The task: find, among 9 crystals of space group C222, a crystal whose band gap is 3.680 eV, within 0.200 eV. Each candidate gets its own PBEsol calculation in CP2K.

From earlier calculations, each candidate has the following mean nearest-neighbour distance:

| candidate | mean nearest-neighbour distance (Å) |
|---|---|
| Ti3Pt3SiGe2 | 2.543 |
| WMo2Si6 | 2.559 |
| Ti2GeO6 | 1.779 |
| Si2GeS6 | 2.161 |
| Al8Cu3Ag | 2.549 |
| ZrV2Si6 | 2.517 |
| Si2CO6 | 1.485 |
| Hf3SnO8 | 2.046 |
| HfTi2VSi8 | 2.512 |

Earlier results for crystals of space group C222 show that those with a larger mean nearest-neighbour distance mostly have a smaller band gap. We use this to guide the choice.

We begin the search with HfTi2VSi8 and obtain 0.000 eV. The result falls short, so we pick Ti2GeO6, whose mean nearest-neighbour distance is smaller at 1.779 Å. We obtain 3.684 eV. The result lies within the tolerance of the target, which makes this the crystal we seek.